**Targeting a given density within crystals that contain platinum**

Target: a density of 17.56 g/cm³ within 0.30 g/cm³, among 10 crystals that contain platinum. Each candidate was calculated individually with LDA using VASP.

The candidates and their known values of mean atomic mass are given in the table below.

```json
[
  {"candidate": "SrCaPt3O8", "structure": "R3m", "mean atomic mass (u)": 65},
  {"candidate": "ZnHg3Pt3Sn", "structure": "Pmm2", "mean atomic mass (u)": 171},
  {"candidate": "TiPtGe", "structure": "half-Heusler", "mean atomic mass (u)": 105},
  {"candidate": "LaPtSi", "structure": "I4_1md", "mean atomic mass (u)": 121},
  {"candidate": "Pt2RhIr", "structure": "P3m1", "mean atomic mass (u)": 171},
  {"candidate": "Al4Pt3Rh", "structure": "R3", "mean atomic mass (u)": 100},
  {"candidate": "Co3Ni3Pt2", "structure": "P4mm", "mean atomic mass (u)": 93},
  {"candidate": "Mn2FePt3", "structure": "Cmmm", "mean atomic mass (u)": 125},
  {"candidate": "HgPtPb", "structure": "Imma", "mean atomic mass (u)": 201},
  {"candidate": "PtW2", "structure": "fluorite", "mean atomic mass (u)": 188}
]
```

Among crystals that contain platinum, a higher mean atomic mass has mostly gone with a higher density in earlier results, and the selection was made accordingly. The first candidate is SrCaPt3O8, with a density of 8.07 g/cm³. Since the value falls short of the target, ZnHg3Pt3Sn was taken next because of its higher mean atomic mass of 171 u. The result is 16.13 g/cm³. A straight line through the last two points reaches the target at a mean atomic mass of about 190 u. Among the candidates not yet calculated, PtW2 (188 u) is closest and yields 17.47 g/cm³. The result matches the target of 17.56 g/cm³ within the tolerance, so this is the crystal sought.